## The volume per atom of crystals of space group R-3m that contain tellurium and the search for a target value

We searched 12 crystals of space group R-3m that contain tellurium for one with a volume per atom of 31.5 Å³, within 0.5 Å³. Each candidate was calculated in turn with PBEsol in VASP. The table gives the mean atomic mass, known beforehand for all candidates.

| candidate | mean atomic mass (u) |
|---|---|
| Zr2TeS | 86 |
| ScAgTe2 | 102 |
| Ge3Sn5Te8 | 115 |
| Bi2Te2Se | 150 |
| BiTe | 168 |
| CdSnTe2 | 122 |
| Te | 128 |
| Pb2TeS | 144 |
| Ge2Sb2Te5 | 114 |
| TiTe | 88 |
| Bi2Te3 | 160 |
| PtTe | 161 |

We guided the choice by a trend seen in earlier results for crystals of space group R-3m that contain tellurium. Those with a higher mean atomic mass mostly show a larger volume per atom.

The first candidate is Ge2Sb2Te5. Its volume per atom is 29.5 Å³. The value is too low. The next candidate, Te, has a higher mean atomic mass of 128 u and gives 31.3 Å³. This crystal meets the target of 31.5 Å³, and the search ends.